For FeCo (WC type), we want a maximum atomic spin moment of 2.39 μB (within 0.01 μB) and ask which biaxial strain in the (0001) plane gives it. Calculations with PBE in FLEUR were used to find out. Only the settings -1.5, -1, -0.5 and 0 % were possible for the runs.

At 0 %, the result is 2.46 μB. The value from the first run, at the extreme setting, was too high. With only one direction left to go, we moved on to -1 %. This run gave 2.39 μB. We stopped here, since this result is within the tolerance. In total the search took two runs.